Using SevenNet with SevenNet-l3i5, we search for the biaxial strain in the (001) plane at which the maximum zone-centre phonon frequency without LO shift of Ca3BN3 (P4/mmm) equals 1726 cm⁻¹ within 1 cm⁻¹. Calculations can only be run at the following settings: -3.6, -2.4, -1.2 and 0 %.

The first calculation is made at −3.6 % and gives 1737 cm⁻¹. At the extreme setting the value is too high. With no setting further out to try, the search has to continue on the opposite side, and −2.4 % is the next candidate. Its result is 1735 cm⁻¹. The last step went in the right direction but not far enough, so the next run is at −1.2 %. It gives 1731 cm⁻¹. A linear estimate from the last two runs puts the target at about +0.3 %. The nearest setting we can use is 0 %, giving 1725 cm⁻¹. As this falls within the tolerance, we stop the search, having made four runs in total.